### Searching crystals that contain sulfur for a given volume per atom

The task: find, among 11 crystals that contain sulfur, a crystal whose volume per atom is 22.93 Å³ within 0.40 Å³. We run PBEsol in VASP, one candidate at a time.

This table gives the known mean atomic mass for every candidate.

\begin{tabular}{lr}
\hline
candidate & mean atomic mass (u) \\
\hline
Ba3Lu2S6 (I4/mmm) & 87 \\
Sn5TeSe2S2 (Imm2) & 94 \\
ZrSO (P4/nmm) & 46 \\
Na3PSe2S2 (P2\_1) & 40 \\
Cd4SnS5 (R-3m) & 73 \\
CdHg2SnTeS3 (I4/mmm) & 107 \\
Mg2ZnCdS4 (P4mm) & 44 \\
Be3Cd3SeS5 (P3m1) & 50 \\
MgCd3Se2S2 (Amm2) & 73 \\
Mn2S3O (Pmn2\_1) & 37 \\
MgZn5Te2S4 (P3m1) & 61 \\
\hline
\end{tabular}

Among crystals that contain sulfur, a higher mean atomic mass has mostly gone with a larger volume per atom in earlier results. That guides which candidate we try.

1. We start with Ba3Lu2S6: 28.46 Å³.
2. Too high. We move to a lower mean atomic mass and take MgZn5Te2S4, with 61 u, which gives 22.59 Å³.

That is close enough to 22.93 Å³. This crystal is the answer, and the search took two runs.